For MoTeSe (P-6m2), what biaxial strain in the (0001) plane gives a band gap of 0.88 eV within 0.01 eV? Calculations with HSE06@PBE, done in GPAW 26.7.0, will tell us. Before these calculations, the structures had been relaxed with another method, PBE+D3(BJ). The available settings are -2.25, -1.5, -0.75 and 0 %. Any answer therefore has to be one of these values.

Our first calculation is at 0 %. The result is 1.04 eV. We started at the edge of the range of settings. That result was too high, which left only the settings on one side as candidates. Of these, −0.75 % came next, with a result of 1.00 eV. We are closer but not there yet. Continuing in the same direction to −2.25 %, we find 0.75 eV. Drawing a straight line through the last two results, we expect the target near −1.47 %. We take the closest setting we can, −1.5 %, and get 0.88 eV. That is close enough to the target of 0.88 eV, and no further runs were needed. In total the search took four runs.